The aim is to find the biaxial strain in the (001) plane that brings the minimum direct gap of AlGa2N3 (Cm) to 4.141 eV within 0.010 eV. We calculate this with PBE0@PBE in GPAW. All crystal structures are relaxed beforehand with PBE. We compute this quantity only at -0.75, 0, +0.75 and +1.5 %.

At 0 %, the calculation yields 4.343 eV.

This is too high, and a single run does not show which way to go, so we add a second run at +0.75 %, which gives 4.266 eV.

Drawing a straight line through the two latest results places the target at about +1.97 %. At the nearest setting, +1.5 %, we find 4.138 eV.

The result meets the tolerance, and no further runs are needed.